**Finding the pressure that gives Cd2Cu2N (P4/mmm) a chosen mean nearest-neighbour distance**

For Cd2Cu2N (P4/mmm), the task is to locate the pressure that gives a mean nearest-neighbour distance of 2.22 Å, with a tolerance of 0.01 Å. The runs are done with PET-MAD-S 1.6 in UPET. It is worth keeping in mind that the runs are limited to a fixed set of settings, namely 0, 1.5, 3 and 6 GPa.

Our first run is at 1.5 GPa. It gives 2.20 Å.

Our current result is too low. We know from physics that pressure usually brings the atoms closer together. This points to 0 GPa as the next setting, and the calculation gives 2.22 Å. The result therefore meets the target of 2.22 Å within the tolerance, and we end the search.